## Hf2Mo2C3 (R3m): adjusting the biaxial strain in the (11-20) plane to set the density

The task is to find the biaxial strain in the (11-20) plane that gives Hf2Mo2C3 (R3m) a density of 10.94 g/cm³ within 0.02 g/cm³. Each run is a PET-MAD-S 1.6 calculation in UPET. Only 0, +1, +2 and +3 % are available as settings for the runs.

Starting at 0 %, the result is 11.08 g/cm³.

So far the value is too high. The next setting follows from the fact that stretching a crystal usually lowers its density, which points to +1 %. Its result is 10.94 g/cm³. That meets the target within the tolerance, and the search ends there.